**Screening crystals of space group P-43m that contain phosphorus for a target lattice parameter a**

Suppose a lattice parameter a of 6.006 Å is required, within 0.020 Å. Which of 10 crystals of space group P-43m that contain phosphorus provides it? We calculate candidates one at a time, using SevenNet 0.13.0 with SevenNet-0.

The candidates, with their known mean atomic mass, are:

```json
[
  {"candidate": "Y4ZnP4O", "mean atomic mass (u)": 56},
  {"candidate": "In4AsP3", "mean atomic mass (u)": 78},
  {"candidate": "AlIn3P4", "mean atomic mass (u)": 62},
  {"candidate": "Cd3Cu3P4", "mean atomic mass (u)": 65},
  {"candidate": "Na4Zn4AsP3", "mean atomic mass (u)": 43},
  {"candidate": "Li4Zn4AsP3", "mean atomic mass (u)": 38},
  {"candidate": "Al4AsP3", "mean atomic mass (u)": 34},
  {"candidate": "Al3InP4", "mean atomic mass (u)": 40},
  {"candidate": "Ga3BP4", "mean atomic mass (u)": 43},
  {"candidate": "In4As3P", "mean atomic mass (u)": 89}
]
```

To guide the choice, we use a trend from earlier results for crystals of space group P-43m that contain phosphorus: those with a higher mean atomic mass mostly have a larger lattice parameter a.

A first calculation on Ga3BP4 returns 5.252 Å.

As the value falls short of the target, the next candidate should have a higher mean atomic mass. This is In4As3P, at 89 u, which gives 6.120 Å.

The last two results, joined by a straight line, point to a mean atomic mass of about 83 u. Nearest among those left is In4AsP3 (78 u), which yields 5.999 Å.

This is the crystal we were looking for, so the search ends.